## Matching a required minimum direct gap within a set of crystals of space group C222

Calculations with SCAN in VASP were run on one candidate at a time to find which of 8 crystals of space group C222 had a minimum direct gap of 5.439 eV, within 0.200 eV. The geometries had been relaxed with a different method, r2SCAN, prior to these calculations.

The candidates and their known mean atomic mass were as follows.

```
candidate,mean atomic mass (u)
Si3Sn9O16,50.3
ZrTi3O8,30.2
Si2SnO6,30.1
ZrHfTi2O8,41.1
TiSi2O6,22.2
Si2CO6,18.2
Sn9Pb3O16,69.5
Ge3Sn9O16,55.1
```

The choice was guided by earlier results for crystals of space group C222: in most of them, a higher mean atomic mass came with a smaller minimum direct gap.

The first calculation, for Sn9Pb3O16, gave 0.509 eV. The value was too low. The search moved to a lower mean atomic mass with Si2SnO6 (30.1 u), which gave 3.900 eV. The result was below the target, so the next candidate had a lower mean atomic mass. This was Si2CO6 (18.2 u), which gave 6.747 eV. A straight line through the last two results put the target at a mean atomic mass of about 23.7 u. Of the remaining candidates, TiSi2O6 came nearest, with 22.2 u, and it gave 4.748 eV. Outcome of the search: no match. Following the results and the rule used to choose candidates, the mean atomic mass of the wanted crystal was expected to lie between 18.2 u and 22.2 u. No untried candidate was in that window. The closest value, 4.748 eV, came from TiSi2O6.